Here we have 12 crystals that contain indium, and we look for one with a band gap of 3.320 eV, within 0.090 eV. The band gap is calculated for one candidate at a time with PBE0@PBE in GPAW. Keep in mind that the structures were first relaxed with r2SCAN, and only then were the values calculated with another method.

The table below lists the mean atomic mass of each candidate, which we already know.

\begin{tabular}{lr}
\hline
candidate & mean atomic mass (u) \\
\hline
AlIn3O6 (Cm) & 46.74 \\
AlIn3As2P2 (Cmm2) & 72.90 \\
AlGaInN3 (P2\_1) & 42.26 \\
Al3Ga2In3P8 (Cm) & 50.79 \\
AlIn2As3 (P3m1) & 80.23 \\
KInAg2F6 (Fm-3m) & 48.36 \\
InAlSb2 (P3m1) & 96.33 \\
AlIn3P4 (P-43m) & 61.92 \\
Ga3InHg2Se8 (C2) & 96.92 \\
In2Ge2O7 (Fd-3m) & 44.26 \\
AlGa2InS6 (R3) & 47.36 \\
Al2GaIn2Sb4As (C2) & 91.53 \\
\hline
\end{tabular}

Here is a helpful pattern from earlier results: among crystals that contain indium, the band gap mostly falls as the mean atomic mass rises. So we let the mean atomic mass guide our choice. We begin with In2Ge2O7, and the result is 3.766 eV. We are above the target, which points to a higher mean atomic mass. The next candidate is Al3Ga2In3P8, with a mean atomic mass of 50.79 u, and it gives 2.733 eV. The linear estimate from the last two results is a mean atomic mass of about 47.08 u. Among those left, AlGa2InS6 is nearest at 47.36 u, and its result is 2.543 eV. AlGa2InS6 moved us away from the target, which the rule of thumb did not predict. This shows that the mean atomic mass is only part of the story. We continue the search. To bring the value up, we go to a crystal with a lower mean atomic mass: AlIn3O6, at 46.74 u. This gives 3.340 eV. That is the crystal we wanted. The search ends here.